# Screening niobium-doped crystals that contain indium by change in volume per atom

Using PBEsol in the unnamed code, we go through 10 niobium-doped crystals that contain indium one at a time, looking for a change in volume per atom of -2.72 % within 0.05 %. Here is the distance to the site's neighbours for each candidate, taken from earlier calculations.

| candidate | crystal structure | defect | mean distance to neighbours (Å) |
|---|---|---|---|
| In | I4/mmm | Nb-doped, cell of 32 atoms | 3.145 |
| Hf2InN | P6_3/mmc | Nb-doped, cell of 32 atoms | 2.226 |
| InGaZnO4 | R3m | Nb-doped, cell of 28 atoms | 2.076 |
| InSb | zinc blende | Nb-doped, cell of 32 atoms | 2.718 |
| Ti3In3Ir2 | P-62m | Nb-doped, cell of 24 atoms | 2.903 |
| CuInS2 | I-42d | Nb-doped, cell of 32 atoms | 2.390 |
| ScInCu | P6_3/mmc | Nb-doped, cell of 36 atoms | 2.990 |
| Ti2In5 | P4/mbm | Nb-doped, cell of 28 atoms | 2.992 |
| InN | wurtzite | Nb-doped, cell of 36 atoms | 1.966 |
| InP | wurtzite | Nb-doped, cell of 36 atoms | 2.440 |

We can use a trend from earlier results. For niobium-doped crystals that contain indium, the change in volume per atom is mostly smaller where the distance to the site's neighbours is larger.

1. The first candidate, Nb-doped InSb, comes out at -0.49 %.
2. The value is too high. Going to a larger distance to the site's neighbours, the next candidate is Nb-doped In at 3.145 Å, giving -2.75 %.

Close enough to -2.72 %. This crystal is the one we were after.